Search over 13 crystals that contain selenium for a band gap of 0.830 eV, within 0.080 eV. Method: WC. Program: SIESTA 5.4.2. One candidate per run.

The mean atomic mass is known for all candidates and is given here.

```
candidate,structure,mean atomic mass (u)
ZnCdSe2,R3m,83.93
ZnCu2GeSe2S2,Pmn2_1,60.90
ZnPbSeS,P3m1,95.90
GeSe2,P3_121,76.86
AgTe2Se,I4/mmm,110.51
V2Se5,I4/mmm,70.96
Li2Se,antifluorite,30.95
Mg2ZnCdSe4,P-42m,67.79
HgSbSe2,R-3m,120.07
Mg2TeSe,R3m,63.80
TaSbSe5,I4mm,99.65
CdHg3Se4,P-43m,128.76
ZnAlPSe,R3m,50.58
```

For crystals that contain selenium, earlier results indicate that the band gap is mostly smaller where the mean atomic mass is higher. The search uses this to decide which candidate to try. The first candidate is CdHg3Se4. Its band gap is 0.000 eV. Too low, so the search moves to a lower mean atomic mass. AgTe2Se has 110.51 u and gives 0.000 eV. Too low. Next is a crystal with a lower mean atomic mass, ZnCdSe2 at 83.93 u. Result: 0.688 eV. The last two results, joined by a straight line, point to a mean atomic mass of about 78.44 u. GeSe2, at 76.86 u, is the closest left. It gives 0.784 eV. This crystal meets the target. Done.